The question considered here is the biaxial strain in the (001) plane at which Si3N4 (I-43d) attains a band gap of 3.79 eV, with a tolerance of 0.01 eV. Calculations with PBE, carried out in VASP 6.6.1, are used to answer it. Calculations are available only at 0, +1, +2 and +3 %.

At 0 %, the starting point, the calculation gives 4.04 eV. A value that is too high at the very edge of the range leaves only one direction open. Accordingly, +2 % is tried next, with a result of 3.89 eV.

A straight line through the two most recent results suggests the target near +3.3 %. The closest available setting is at +3 %, and there the value is 3.79 eV. This lies within the tolerance, and no further runs are required.